Question: at which strain along the line at right angles to a shortest lattice vector under uniaxial stress does the mean nearest-neighbour distance of Ga4SeS3 (single layer) reach 2.3845 Å, within 0.0009 Å? I answer it with PET-OMat-S calculations in UPET. Runs are possible at -1.6, -0.8, 0, +0.8 and +1.6 % only, so I have to work with those points.

Run 1, at 0 %, gives 2.3818 Å.
Stretching a crystal usually moves its atoms apart. With the current value too low, that points me to +1.6 %, and the run there gives 2.3875 Å.
The linear estimate from the last two runs is about +0.76 %. Nearest setting available: +0.8 %. Result: 2.3850 Å.
The result matches the target of 2.3845 Å closely enough, so I end the search.